The aim is to identify one of 12 crystals that contain tin with a Debye temperature of 435.2 K, accurate to 10.0 K, and r2SCAN calculations in VASP are carried out candidate by candidate.

For each of the candidates, the volume per atom has already been calculated in earlier work, and these values are collected in the table below.

```
candidate            volume per atom (Å³)
SnNF (half-Heusler)                  11.7
KLaSn2O6 (P4/mmm)                    13.4
GeSnS2 (P4/mmm)                      22.2
GeSn (zinc blende)                   28.8
SnSO (Imma)                          18.6
Sc3SnC (Pm-3m)                       18.6
CaSnPb2 (P4/mmm)                     28.8
Si3Sn (P3m1)                         23.6
KSnPBr2 (P-6m2)                      32.0
Si6GeSn (Cm)                         21.9
SnO2 (Pbcn)                          11.9
Sn2Te3Se (R-3m)                      32.4
```

Among crystals that contain tin, earlier results indicate that a larger volume per atom mostly goes together with a lower Debye temperature, which served as a guide in selecting the next candidate.

The search starts with Sc3SnC, for which the calculation gives 531.2 K. Because the last value is too high, Si3Sn is chosen next for its larger volume per atom of 23.6 Å³, yielding 437.4 K. This crystal is therefore the one that was sought, and the search ended there.